We look for the biaxial strain in the (110) plane at which the density of GaAlAs2 (P-4m2) equals 4.61 g/cm³, allowing a tolerance of 0.02 g/cm³. The answer comes from calculations with PBEsol in Quantum ESPRESSO. Keep in mind that runs exist only for -3, -1.5, 0, +1.5 and +3 %, so the answer must be one of these settings.

Run one is made at 0 %. It gives 4.49 g/cm³. The value so far is too low. Since stretching a crystal usually lowers its density, the next setting to try is −3 %, which gives 4.64 g/cm³. The target lies between the results at −3 % and 0 %, so the next run is at −1.5 %, between the two. It gives 4.56 g/cm³. No available setting meets the target. Of the neighbouring settings −3 % and −1.5 %, whose results bracket 4.61 g/cm³, neither is close enough, and −3 % comes nearest with 4.64 g/cm³. Linear interpolation between them puts the target at about −2.4 %.